This search looks among 10 crystals of three elements for one whose density equals 6.2 g/cm³, within 0.2 g/cm³. Candidates are calculated one after the other with SevenNet-0 in SevenNet 0.13.0.

The following table gives the mean atomic mass of every candidate, which is known in advance.

| candidate | structure | mean atomic mass (u) |
|---|---|---|
| Ba2In2O5 | Ima2 | 64.92 |
| Ni2CuSi | Heusler | 52.25 |
| NaSbS2 | C2/m | 52.22 |
| ScInN2 | P4/nmm | 46.95 |
| LiMg14Hf | Amm2 | 32.86 |
| MgZn3O4 | Amm2 | 35.56 |
| AlBN2 | P3m1 | 16.45 |
| Nb2InC | P6_3/mmc | 78.16 |
| TiTaC2 | R3m | 63.21 |
| Co4Rh3Ru5 | C2 | 87.48 |

In earlier results for crystals of three elements, the density mostly rises with the mean atomic mass, so that a higher mean atomic mass goes with a higher density. The candidates are chosen accordingly. For the first candidate, Co4Rh3Ru5, the calculation gives 11.1 g/cm³. The last result exceeds the target, so ScInN2 is calculated next, with a lower mean atomic mass of 46.95 u. It gives 6.4 g/cm³. This value matches 6.2 g/cm³ within the tolerance, so this crystal is the one that was looked for.